At which pressure does the volume per atom of SiGe (Pmma) come to 20.461 Å³, within 0.070 Å³? Calculations with PBEsol in CP2K answer the question. Runs exist only at the following settings: 0, 1.5, 3 and 6 GPa.

The search begins at 3 GPa, which gives 21.102 Å³.

The value so far is too high. Since pressure lowers the volume per atom, the search moves to 6 GPa, which gives 20.454 Å³.

The result is close enough to the target, and no further run is needed.

Interpolating between runs puts exactly 20.461 Å³ at about 5.97 GPa.